We want to know the biaxial strain in the (001) plane for which the mean nearest-neighbour distance of SrCaTi2O6 (I-42m) comes to 2.059 Å within 0.002 Å. Calculations with PBE, carried out in VASP, will tell us. You are limited to the settings -4.5, -3, -1.5 and 0 %, and no runs can be made at values in between.

The first calculation, at 0 %, yields 2.083 Å. Since the value is too high and stretching a crystal usually moves its atoms apart, there is no need to test settings on the other side. The next run, at -1.5 %, produces 2.070 Å.

If we draw a straight line through the two most recent results, it meets the target near -2.8 %. We therefore run at -3 %, the closest setting we can use, and get 2.058 Å. That is close enough to the target of 2.059 Å, and the search stops after three runs.

Here are all the runs from this section, listed in the order they were carried out.

| strain (%) | mean nearest-neighbour distance (Å) |
|---|---|
| 0 | 2.083 |
| -1.5 | 2.070 |
| -3 | 2.058 |